Which of 15 crystals that contain gallium has a Debye temperature of 676.85 K, within 20.00 K? The Debye temperature is calculated for one candidate at a time with AM05 in SIESTA. Already available for all candidates is the mean atomic mass, listed here.

| candidate | structure | mean atomic mass (u) |
|---|---|---|
| AlGaIn2As4 | P-42m | 78 |
| GaBN2 | P-4m2 | 27 |
| GaSb | wurtzite | 96 |
| GaN | wurtzite | 42 |
| GaCuO2 | R-3m | 41 |
| Mg2GaAgTe4 | I-42m | 92 |
| Ga2InSb3 | Imm2 | 103 |
| Ga2CdO4 | I-4 | 45 |
| GaAlSb2 | R3m | 85 |
| LiGa | Fd-3m | 38 |
| GaB3P4 | P-43m | 28 |
| GaAs | wurtzite | 72 |
| NaGa2AgTe4 | I-4 | 98 |
| ScGaN2 | R-3m | 36 |
| GaCu6Sb | Pmm2 | 72 |

Guiding the choice is a trend seen in earlier results for crystals that contain gallium: a higher mean atomic mass mostly goes with a lower Debye temperature.

The search begins with GaCuO2, which gives 465.16 K. With the value below the target, GaBN2 is tried next for its lower mean atomic mass of 27 u. The result is 940.72 K. The last two results, joined by a straight line, point to a mean atomic mass of about 35 u. Taking ScGaN2 (36 u), the closest remaining, gives 675.27 K. That is close enough to 676.85 K, so the search stops after three runs.